14 crystals that contain aluminium are candidates. Target volume per atom: 14.012 Å³, within 0.500 Å³. Each is calculated in turn with PBE in VASP.

The candidates, with mean atomic mass as already known:

```
candidate,structure,mean atomic mass (u)
La2LuAlO6,P3m1,57.58
AlGa2In2N5,C222_1,46.61
Al8Cu6IrRu,Cmmm,55.65
V2Zn9Al3,P-3m1,55.09
AlCo3,P-3m1,50.95
TiAlO3,R3c,24.57
Al2In4Sb3P3,Cm,80.95
AlIn3N4,Pm,53.43
Zr2AlAsTe2,P-4m2,89.93
Cr4AlC3,P6_3/mmc,33.87
YSc4Al4InN10,P-1,31.58
AlCo2Ag2As,P3m1,72.58
TiAl3Co2,P-3m1,41.11
V6Al8Ga8Ir7,I4mm,83.61
```

The choice is guided by earlier results for crystals that contain aluminium: where the mean atomic mass is higher, the volume per atom is mostly larger.

Start with Al8Cu6IrRu. Its volume per atom is 13.463 Å³. That is too low, so the next candidate has a higher mean atomic mass: La2LuAlO6, with 57.58 u. It gives 14.212 Å³. It is within tolerance, so this is the crystal sought.